The question addressed is at which pressure the mean nearest-neighbour distance of ReB2 (P6_3/mmc) reaches 1.929 Å, within 0.002 Å. This is answered by PET-MAD-S 1.6 calculations in UPET. Calculations can be carried out only at the following settings: 0, 4, 8, 12 and 16 GPa.

A first run was made at 0 GPa, giving 1.959 Å. Because pressure usually brings the atoms closer together, a value that is too high indicates on which side the next setting should lie. The run is therefore made with 4 GPa. It gives 1.949 Å. Drawing a straight line through the last two results gives about 12.0 GPa for the target. At 12 GPa, the nearest setting available, 1.930 Å was found. The tolerance is met, so the search is ended here.